# Worked example: finding the pressure at which VN (rock salt) reaches a chosen shortest interatomic distance

Let us find the pressure at which VN (rock salt) reaches a shortest interatomic distance of 2.020 Å, to within 0.005 Å. We try settings one at a time, calculating each with the unnamed code at the r2SCAN level. For this exercise, a calculation can be done at -2, -1, 0, 1.8, 4.2, 9, 18, 30, 45 and 60 GPa, but not in between or beyond these values.

Run one is at 0 GPa and yields 2.052 Å. The current value is too high, and pressure usually brings the atoms closer together. Both together point to 9 GPa as the next setting. Running it gives 2.033 Å. From the last two results, a straight line suggests about 15.2 GPa. So we try 18 GPa, the nearest available setting. The result is 2.017 Å. The result falls within the tolerance, so the search is finished after three runs.

Here is the complete list of runs, in the order in which they were done.

```
pressure (GPa)  shortest distance (Å)
0                               2.052
9                               2.033
18                              2.017
```